Calculations with PBE, run in Quantum ESPRESSO 7.5, can tell us at which pressure the Fermi velocity of NbVC2 (P-6m2) comes to 2.99 ×10⁵ m/s, within a tolerance of 0.01 ×10⁵ m/s. Only the following settings can be computed: 0, 5, 10 and 15 GPa.

The first run, at 0 GPa, gives 2.88 ×10⁵ m/s. The first run already used a setting at one end of the available range, and its result came out too low. That leaves only settings on one side to try, so the next run uses 10 GPa. It gives 2.96 ×10⁵ m/s. A straight line through the last two runs reaches the target at about 13.8 GPa. The nearest available setting is 15 GPa, which gives 2.99 ×10⁵ m/s. This is close enough to the target of 2.99 ×10⁵ m/s, so the search stops after three runs.